Finding the strain along [110] under uniaxial stress that gives Cs2TeCl6 (Fm-3m) a chosen mean nearest-neighbour distance

Calculations with PET-MAD-S 1.6 in UPET are used to find at which strain along [110] under uniaxial stress the mean nearest-neighbour distance of Cs2TeCl6 (Fm-3m) equals 2.8153 Å, within 0.0006 Å. Calculations are available only at -1.5, -1, -0.5 and 0 %.

The search begins at 0 %, which gives 2.8193 Å.

The value found up to this point is too high. Stretching a crystal usually moves its atoms apart, so the search moves to −0.5 %, where the result is 2.8151 Å.

Since the value is now within the tolerance, no further runs are needed. The search took two runs in all.

An interpolation between runs places exactly 2.8153 Å at about −0.476 %.